Which of 15 crystals of space group R-3m has a mean nearest-neighbour distance of 2.620 Å, to within 0.040 Å? To answer this, the mean nearest-neighbour distance is calculated candidate by candidate with r2SCAN, using VASP.

Already available for every candidate is the mean atomic mass, listed in the following table.

| candidate | mean atomic mass (u) |
|---|---|
| TaMoCN | 75.73 |
| Li | 6.94 |
| Sn2Te3Se | 116.53 |
| LiAuBr2 | 90.93 |
| Ge5SnN8 | 42.42 |
| Ga6O | 62.05 |
| InAgSe2 | 95.16 |
| RbTaN2 | 73.61 |
| Ru2SiGe | 75.71 |
| NiPdGe4 | 75.94 |
| Sc3AlCd2O8 | 36.76 |
| CaHgO2 | 68.17 |
| Sc2Al2InN5 | 32.87 |
| CuBiF4 | 58.09 |
| Al6C3N2 | 20.54 |

Since earlier results for crystals of space group R-3m show a larger mean nearest-neighbour distance mostly accompanying a higher mean atomic mass, this relation serves as a guide in the search. The search starts with TaMoCN, whose mean nearest-neighbour distance is calculated to be 2.166 Å. Because the last result is too low, we move to Sn2Te3Se, whose mean atomic mass of 116.53 u is higher. The calculation yields 2.874 Å. By a straight line through the last two results, the target lies near a mean atomic mass of 101.89 u. InAgSe2 comes closest among the rest (95.16 u) and gives 2.806 Å. This is too high, so the next candidate should have a lower mean atomic mass. We choose NiPdGe4, whose mean atomic mass is 75.94 u, and obtain 2.480 Å. From the last two results on a straight line, the target lies at about 84.19 u in mean atomic mass. The run on LiAuBr2 (90.93 u) gives 2.805 Å. The search ends here without a match. Judging from the results so far and the rule that guided the selection, the sought crystal should have a mean atomic mass between 75.94 u and 90.93 u, yet none of the untried candidates falls within that interval. The closest result was that of NiPdGe4, with 2.480 Å.